# TaMo (Cmmm): biaxial strain in the (100) plane required for a target mean nearest-neighbour distance

Search over the biaxial strain in the (100) plane for TaMo (Cmmm), target mean nearest-neighbour distance 2.793 Å, tolerance 0.001 Å. Method EAM, program LAMMPS 22 Jul 2025. Available settings for the runs: 0, +0.75, +1.5 and +2.25 %. No other values can be run.

At 0 % the first run gives 2.780 Å. The value is too low. Stretching a crystal usually moves its atoms apart, so the search moves to +1.5 %, which gives 2.793 Å. The target was 2.793 Å, and this result is within tolerance. Done.